Identifying a crystal with a specified volume per atom among crystals that contain gallium

Among 9 crystals that contain gallium, one with a volume per atom of 26.708 Å³ within 0.600 Å³ is sought. Each candidate is calculated separately using PET-OMat-S in UPET.

The following table gives the known mean atomic mass of every candidate.

| candidate | structure | mean atomic mass (u) |
|---|---|---|
| GaIn5As3P3 | P31m | 80.1 |
| Ti3Ga2Cu3B | Amm2 | 53.8 |
| Sc2GaIn3N6 | Cm | 49.0 |
| Al7GaN8 | P3m1 | 23.2 |
| GaIn4P5 | R3m | 68.4 |
| GaAl3As4 | I-42m | 56.3 |
| GaIn2As2P | P3m1 | 80.0 |
| KGaTe2 | I-42d | 91.0 |
| Al3Ga2InP6 | P3m1 | 43.4 |

The choice was guided by earlier results for crystals that contain gallium, in which a higher mean atomic mass mostly comes with a larger volume per atom.

The first candidate is GaAl3As4, with a volume per atom of 23.616 Å³. The value is under the target. Next is GaIn4P5, whose mean atomic mass is higher, at 68.4 u. The result is 25.334 Å³. A straight line through the last two results puts the target at a mean atomic mass of about 78.1 u. Of the candidates left, GaIn2As2P comes nearest, with 80.0 u, and it gives 26.618 Å³. The result matches the target of 26.708 Å³, so this is the crystal sought. The search took three runs.